**Selecting among crystals that contain rhenium by their longitudinal speed of sound**

The aim is to find, among 11 crystals that contain rhenium, a crystal whose longitudinal speed of sound is 5.264 km/s to within 0.030 km/s. Candidates were calculated one after another using PET-OMat-S in UPET.

Values of the mean nearest-neighbour distance from earlier calculations are available for all candidates and are shown in the table.

| candidate | structure | mean nearest-neighbour distance (Å) |
|---|---|---|
| AlFe2Re | Heusler | 2.522 |
| TiTaRe2 | P4mm | 2.728 |
| ReW3 | Immm | 2.727 |
| RuRe3 | P2_1/m | 2.705 |
| NiPt2Re | P4/mmm | 2.722 |
| ReMoO6 | P4mm | 1.838 |
| ZnNi2Re | Pmmm | 2.552 |
| Re2SiGe | P2_1 | 2.440 |
| YRe2GeC | Cmcm | 2.223 |
| Zn2AuRe | P4/mmm | 2.725 |
| Hg2Re2O7 | Fd-3m | 2.040 |

Within crystals that contain rhenium, the mean nearest-neighbour distance and the longitudinal speed of sound have mostly moved in opposite directions in earlier results, those with a larger mean nearest-neighbour distance having a lower longitudinal speed of sound. The next candidate is chosen accordingly.

A first calculation on Zn2AuRe yields 3.717 km/s. To raise the result, a candidate with a smaller mean nearest-neighbour distance is needed. Hg2Re2O7, at 2.040 Å, gives 5.280 km/s. The result falls within the tolerance, so this crystal is the one that was looked for, and the search ends after two runs.